The task is to find the pressure at which CsBr (rock salt) has a minimum direct gap of 4.78 eV, within 0.02 eV, using LDA in CP2K. Calculations are available only at the following settings: 0, 1, 2 and 3 GPa.

A first run is made at 0 GPa. It gives 4.37 eV. Because the first setting lay at the limit of the range and the value came out too low, only one side is left to search. The run at 2 GPa gives 4.66 eV.

By a linear estimate, the target lies at about 2.8 GPa. The next run uses the nearest available setting, 3 GPa, and gives 4.78 eV. With this value inside the tolerance, the search is complete after three runs.

The runs appear in the table below in the order in which they were carried out.

| pressure (GPa) | minimum direct gap (eV) |
|---|---|
| 0 | 4.37 |
| 2 | 4.66 |
| 3 | 4.78 |